Which of 12 crystals that contain mercury has a volume per atom of 26.2 Å³, within 0.4 Å³? We calculated the volume per atom with r2SCAN in VASP, one candidate at a time. The following table gives the known mean atomic mass of each candidate.

\begin{tabular}{lrr}
\hline
candidate & structure & mean atomic mass (u) \\
\hline
Hg5Te4Se & I4/mmm & 159 \\
MgHg7Se2S6 & P3m1 & 111 \\
Mg3HgSe2S2 & P3m1 & 62 \\
Li2HgSiTe4 & I-42m & 94 \\
Hg3Sb2P4 & P-43m & 108 \\
MgHgSn2As4 & I-4 & 95 \\
CuAgHgSnSe4 & I-4 & 101 \\
Ag2HgI4 & P-42m & 132 \\
Cd3HgS4 & Pm-3m & 83 \\
Mg5HgO6 & P-6m2 & 35 \\
ZnCd9Hg2S12 & Cm & 78 \\
Hg3SeS2 & Cm & 124 \\
\hline
\end{tabular}

For crystals that contain mercury, earlier results indicate that the volume per atom is mostly larger where the mean atomic mass is higher. The search made use of this relation.

The search started with Ag2HgI4, whose volume per atom comes out as 38.4 Å³.

As the result exceeds the target, we turned to a crystal with a lower mean atomic mass, namely Mg3HgSe2S2 (62 u), which yields 25.2 Å³.

Fitting a straight line to the last two points, the target corresponds to a mean atomic mass near 67 u. ZnCd9Hg2S12, at 78 u, is the nearest candidate left and yields 25.0 Å³.

The value for ZnCd9Hg2S12 departs further from the target, against the expected trend, so the mean atomic mass evidently does not determine the outcome alone. Since the result is too low, Cd3HgS4, whose mean atomic mass is higher at 83 u, was calculated next, giving 20.6 Å³.

Contrary to the rule of thumb, the result for Cd3HgS4 moved away from the target, indicating that the mean atomic mass is not the only factor. With the value below the target, the search moved to MgHg7Se2S6, a crystal with a higher mean atomic mass (111 u), which gives 26.5 Å³.

The result lies within the tolerance, and this crystal is therefore the one sought.